The aim is to find, among 10 crystals that contain arsenic, a crystal with a longitudinal speed of sound of 5.22 km/s within 0.07 km/s. Candidates are calculated one after another with PBEsol in VASP 6.6.1. Earlier calculations give the volume per atom for every candidate, as shown in the table.

```
candidate      structure  volume per atom (Å³)
NbFeAs      half-Heusler                14.898
TaNbAs4               Cm                17.707
NbAs2             I4/mmm                16.329
CaBe2As2           P-3m1                17.307
AlIn5As4P2          Pmm2                26.261
Al8Sb4As3P            C2                25.546
YAs            rock salt                23.777
Ga2BAsP2           I-4m2                17.708
KZnAs           P6_3/mmc                25.910
LiMgAs      half-Heusler                19.415
```

For crystals that contain arsenic, earlier results suggest that the volume per atom and the longitudinal speed of sound tend to move in opposite directions. Candidates with a larger volume per atom are therefore expected to have a lower longitudinal speed of sound.

The first candidate is NbFeAs, and its longitudinal speed of sound comes out as 6.46 km/s. This is too high, so a crystal with a larger volume per atom is tried next: YAs, whose volume per atom is 23.777 Å³. It gives 5.20 km/s. This crystal meets the target within the tolerance, which ends the search after two runs.